The density of crystals that contain germanium and the selection of a candidate

To find which of 10 crystals that contain germanium reaches a density of 6.8 g/cm³ within 0.2 g/cm³, the candidates are calculated one by one with PBEsol in VASP 6.6.1.

Each candidate's mean atomic mass is known in advance, as the following table shows.

```
candidate    structure  mean atomic mass (u)
SiGeSn2           Fmm2                    85
Ti3PdSi2Ge2         Pm                    56
ZrSi4GeN8        F-43m                    28
Ti3MoGe4            R3                    66
SiGeSn2C4        P-4m2                    48
Zr4GeBi7            Pm                   158
Si7GeC8          F-43m                    23
Co2Ag2SiGe3         Pm                    72
W2GeC             R-3m                   113
MgGe3O7             C2                    32
```

Earlier results for crystals that contain germanium show that those with a higher mean atomic mass mostly have a higher density. This guides the choice among the candidates. For Ti3PdSi2Ge2, the first candidate, the density comes out as 6.0 g/cm³. Too low a result points to a higher mean atomic mass, and Co2Ag2SiGe3, at 72 u, is calculated next, yielding 8.1 g/cm³. A straight line through the last two results puts the target at a mean atomic mass of about 62 u. Of the candidates left, Ti3MoGe4 comes nearest at 66 u, and it gives 7.1 g/cm³. Taken together, the three runs narrow the expected mean atomic mass of the wanted crystal to the range between 56 u and 66 u, with 6.8 g/cm³ as the aim. None of the candidates not yet tried lies in that range, so the search stops here. The closest value obtained was 7.1 g/cm³, for Ti3MoGe4.